Target: a change in volume per atom of −1.064 %, give or take 0.100 %. Candidates: 13 manganese-doped crystals. Method: CHGNet 0.3.0 in the chgnet package, one crystal per run. Known distances to the site's neighbours of the candidates, from earlier calculations:

```
candidate  crystal structure                      defect  mean distance to neighbours (Å)
Hf2TiC3                P-3m1  Mn-doped, cell of 24 atoms                             2.15
Li3In                  Fm-3m  Mn-doped, cell of 32 atoms                             2.89
PbS                rock salt  Mn-doped, cell of 32 atoms                             2.67
CuRhO2                  R-3m  Mn-doped, cell of 28 atoms                             2.11
YF3                ReO3 type  Mn-doped, cell of 32 atoms                             2.11
MgZnO2                Pmn2_1  Mn-doped, cell of 32 atoms                             2.08
InFeO3                   R32  Mn-doped, cell of 40 atoms                             2.14
BiFeO3                   R3c  Mn-doped, cell of 30 atoms                             2.08
FeBO3                   R-3c  Mn-doped, cell of 40 atoms                             2.09
CdS                 wurtzite  Mn-doped, cell of 36 atoms                             2.42
ZnO              zinc blende  Mn-doped, cell of 54 atoms                             2.08
LiSiNO                Pca2_1  Mn-doped, cell of 32 atoms                             2.10
FePt3                 P4/mmm  Mn-doped, cell of 32 atoms                             2.73
```

Among manganese-doped crystals, a larger distance to the site's neighbours has mostly gone with a smaller change in volume per atom in earlier results, so the search uses that.

The first run, for Mn-doped BiFeO3, gives 0.257 %.

Since that is too high, we pick a crystal with a larger distance to the site's neighbours, namely Mn-doped CdS at 2.42 Å. It gives −1.029 %.

That matches the target of −1.064 %, so this crystal is the one, found after two runs.